This search looks for a crystal with a mean nearest-neighbour distance of 3.1227 Å, within 0.0400 Å, among 16 crystals of space group P4/mmm. Each candidate in turn gets an r2SCAN calculation in VASP 6.6.1.

For all candidates, the mean atomic mass is available beforehand, as listed below.

```
candidate    mean atomic mass (u)
TiRuSi2                      51.3
SnPb3F12                     60.5
InAg6Si                      98.8
ZrTi2Ge3O9                   36.6
K2ScTlCl6                    54.0
CsRbSn2Br6                   93.5
BaSrCo2O6                    43.9
CaZr2PbO6                    52.6
Ba4Hf5PbO15                  75.6
Ba2NbFeO6                    51.9
ReMo3                       118.5
VRh6Sb                       98.8
CrSO6                        22.5
InSnTe2                     122.2
Ba2SO                        80.7
Li2ClF                       17.1
```

Earlier results for crystals of space group P4/mmm show that those with a higher mean atomic mass mostly have a larger mean nearest-neighbour distance. This guides the choice of the next candidate. First, we calculate Li2ClF and obtain 2.2912 Å. Too low, so we turn to Ba4Hf5PbO15, whose mean atomic mass of 75.6 u is higher. It gives 2.2458 Å. The result for Ba4Hf5PbO15 increases the distance to the target, against expectation from its mean atomic mass. The search proceeds with other candidates. Since the value is too low, the next choice is InSnTe2, with a higher mean atomic mass of 122.2 u. The calculation returns 3.1419 Å. This crystal is the one the search looks for, so the search ends here.